The task: find, among 8 crystals that contain phosphorus, one with a maximum zone-centre phonon frequency without LO shift of 328.35 cm⁻¹, to within 4.00 cm⁻¹. Each candidate is calculated separately with PET-OMat-S in UPET. Earlier calculations give the mean nearest-neighbour distance of each candidate:

```
candidate    structure  mean nearest-neighbour distance (Å)
CoW4P           P4/mcc                                2.497
Ga7Sb6P            R3m                                2.620
Ga5Sb2As2P         R3m                                2.503
Zr4Sb5P3            Pm                                2.809
Rb2K2PCl          R-3m                                3.289
Re3P             I-42m                                2.422
AlIn4AuAs5P         Cm                                2.557
AlGaInP3            Cm                                2.409
```

For crystals that contain phosphorus, a larger mean nearest-neighbour distance mostly means a lower maximum zone-centre phonon frequency without LO shift. We use this to choose the next candidate. We start with Rb2K2PCl. The result is 213.22 cm⁻¹. Below the target. Next candidate: Zr4Sb5P3, with a smaller mean nearest-neighbour distance of 2.809 Å. Result: 328.39 cm⁻¹. That matches the target. The search stops here.